The target is a pressure of -3 GPa ± 1 GPa for Cr (diamond). The volume per atom is varied, and each setting is evaluated with r2SCAN in VASP 6.6.1. Runs can be carried out at 14.77, 15.413, 16.697 and 17.339 Å³ and at no other settings.

At 14.77 Å³, the first calculation yielded 12 GPa. Because a smaller volume means a higher pressure, a result that is too high indicates on which side the next setting lies. 15.413 Å³ was therefore run, giving 6 GPa. A linear estimate from the last two results places the target near 16.38 Å³. The closest available setting is 16.697 Å³, which gave -3 GPa. With this result inside the tolerance, the search was concluded after three runs.

For reference, the runs described above are tabulated below in order of execution.

| volume per atom (Å³) | pressure (GPa) |
|---|---|
| 14.77 | 12 |
| 15.413 | 6 |
| 16.697 | -3 |